Searching films with (100) faces for a target ionisation energy

We search among 12 films with (100) faces for one with an ionisation energy of 5.0 eV within 0.1 eV, computing one candidate at a time with PBEsol in VASP.

The following table gives the mean nearest-neighbour distance of the candidates, as obtained in earlier calculations.

```
candidate       crystal structure                    film  mean nearest-neighbour distance (Å)
TiSiO4(100)                  Cmmm                   6.2 Å                               1.7540
BaCdAsF(100)               P4/nmm                   4.4 Å                               2.5681
Al2GaP3(100)                 Imm2                   5.8 Å                               2.3392
Ag2S(100)                    Cmcm                   4.6 Å                               2.3547
Zn3Hg2Te5(100)              I-4m2                   4.4 Å                               2.6144
Sc2AlN3(100)                 C2/m                  13.8 Å                               2.0656
Ag2GeS3(100)               Cmc2_1                  11.7 Å                               2.2912
Al2O3(100)                   C2/m                  17.2 Å                               1.7904
GeO2(100)                  rutile                   6.6 Å                               1.8475
SiGeN2O(100)                    –  10 Å, N at the surface                               1.6844
MgScSe2I(100)               I-4m2                   4.3 Å                               2.5606
Ag3PS4(100)                Pmn2_1                  15.1 Å                               2.2088
```

Among films with (100) faces, a larger mean nearest-neighbour distance has mostly gone together with a lower ionisation energy in earlier results, and the search makes use of this.

The search opens with GeO2(100). Its ionisation energy is 8.5 eV. To lower the result, we pick Zn3Hg2Te5(100), whose mean nearest-neighbour distance is larger at 2.6144 Å. The calculation gives 5.0 eV. This crystal is the one the search looks for, and the search ends after two runs.